**The strain along [001] under uniaxial stress at which BeSiN2 (I-42d) reaches a target minimum direct gap**

We determine the strain along [001] under uniaxial stress for which the minimum direct gap of BeSiN2 (I-42d) equals 3.540 eV within 0.020 eV, and we do so by running PBE+D3(BJ) calculations in GPAW. For the geometry, we rely on a prior relaxation with PBE. Only the settings -1.2, 0, +1.2 and +2.4 % are open to us for calculations.

The search starts at +2.4 %, where the result is 3.733 eV. I start at one end of the range, and the result is too high. This leaves settings on one side only. With 0 %, the value becomes 3.547 eV. The search stops here, with two runs in total, because this value matches 3.540 eV closely enough.